Search among crystals that contain aluminium for a wanted elastic constant C13

We searched 10 crystals that contain aluminium for one with an elastic constant C13 of 47 GPa, within 4 GPa, calculating the elastic constant C13 of each candidate in turn with LDA in VASP 6.6.1. Earlier calculations had given the formation energy for every candidate. The values were as follows.

\begin{tabular}{lr}
\hline
candidate & formation energy (eV/atom) \\
\hline
Al5AsP4 (R3m) & -0.572 \\
AlInO3 (R32) & -2.625 \\
AlCuO2 (R-3m) & -2.423 \\
Al2InP3 (P3m1) & -0.455 \\
Ca2TaAlO6 (P4/mmm) & -3.418 \\
AlGaSbAs (R3m) & -0.244 \\
Al3Ga2As5 (R3m) & -0.406 \\
Al2SbAs (R3m) & -0.262 \\
AlGa2InO6 (R3) & -2.450 \\
NbAlPb2O6 (P4/mmm) & -2.529 \\
\hline
\end{tabular}

We used a trend seen in earlier results for crystals that contain aluminium: a higher formation energy mostly went with a lower elastic constant C13.

The calculation for the first candidate, AlGaSbAs, gave 33 GPa.

Because the last result was too low, Al5AsP4, with a lower formation energy of -0.572 eV/atom, was calculated next and gave 47 GPa.

This was the crystal in question, found after two runs.